We want to find the biaxial strain in the (110) plane at which the mean nearest-neighbour distance of Si5Ge (I-4m2) comes to 2.362 Å, to within 0.001 Å, using Tersoff calculations in LAMMPS. The available settings are -1.5, -1, -0.5 and 0 %, and any answer must come from this list.

The search begins at -1 %, with a result of 2.354 Å. Our current value was too low. Physics helps here: stretching a crystal usually moves its atoms apart. That fixes the side of the next setting, -0.5 %, and the run there gave 2.358 Å. Drawing a straight line through the last two results puts the target at roughly 0.00 %. The next run was therefore at 0 %, the nearest available setting, and gives 2.362 Å. The value is within the tolerance, and we stopped the search at this point, after three runs in total.

All runs mentioned above appear in the table below, in the same order in which they were made.

| strain (%) | mean nearest-neighbour distance (Å) |
|---|---|
| -1 | 2.354 |
| -0.5 | 2.358 |
| 0 | 2.362 |